# Tuning the energy above the undeformed crystal of Zr (hcp) by shear strain ε_xz

Which shear strain ε_xz gives Zr (hcp) an energy above the undeformed crystal of 1.8 meV/atom, within 0.1 meV/atom? Runs with PBEsol in the unnamed plane-wave code settle it. No setting other than +0.29, +0.57, +0.86, +1.14, +1.43, +1.71 and +2 % can be run.

The first run, at +0.57 %, gives 0.2 meV/atom.

So far the result is too low, and the energy rises as the crystal is deformed further. The search therefore moves to +1.14 % and obtains 0.8 meV/atom.

The target is still not reached after a step in the right direction, so the next run is at +1.71 %: 1.8 meV/atom.

The result is close enough to 1.8 meV/atom, and the search ends here.